The pressure at which LiAl (Fd-3m) reaches a chosen Fermi velocity

For LiAl (Fd-3m), the Fermi velocity is to be brought to 5.36 ×10⁵ m/s, within 0.01 ×10⁵ m/s, by choosing the pressure. Calculations with PBEsol in SIESTA at different settings settle the question. Here the available settings are 0, 2.5, 5 and 7.5 GPa, and results exist for no others.

At 5 GPa, the first run gives a value of 5.42 ×10⁵ m/s. That lies above the target. To learn which way to move, we add a run at 7.5 GPa, which gives 5.36 ×10⁵ m/s. Since this lies within the tolerance of the target value, we stop here, having made two runs in total.